**Finding the shear strain between [010] and [001] that gives Ti2Si3Ge (C222) the mean nearest-neighbour distance I want**

The aim is to locate the shear strain between [010] and [001] for which the mean nearest-neighbour distance of Ti2Si3Ge (C222) comes to 2.539 Å within 0.001 Å, using PBEsol in GPAW. The calculations can only be done at 0, +1.8, +3.6 and +5.4 %, not at values in between.

The search begins at 0 %, which gives 2.547 Å. The first run used the setting at the very end of the range, and its result was too high, so the search continued with the settings on the only side left, beginning with +1.8 %. It gave 2.543 Å. From a straight line through the last two runs, the target should be met at around +3.6 %. The closest setting is +3.6 %, and it gives 2.539 Å. This is close enough to the target of 2.539 Å, and the search ends after three runs.